The share of Zn replaced by Mg required for a given volume per atom of Zn4SeS3 (Amm2)

The question considered here is at which share of Zn replaced by Mg the volume per atom of Zn4SeS3 (Amm2) reaches 20.3 Å³, to within 0.1 Å³. It is answered by calculations with MACE-MPA-0+D3(BJ) in MACE. Only the settings 0, 25, 50 and 75 % are accessible to calculation.

At 50 %, the starting point, the result is 21.8 Å³.

As the result is too high and its dependence on the setting is not yet known, a second run is carried out at 75 %. The value obtained is 22.6 Å³.

Drawing a straight line through the two most recent results, one expects the target at roughly 3 %. At 0 %, the nearest setting to this, the value is 20.3 Å³.

The result is thus close enough to the target, and the search is complete after three runs.

The table below records each run in the sequence in which it was performed.

```
share replaced (%)  volume per atom (Å³)
50                                  21.8
75                                  22.6
0                                   20.3
```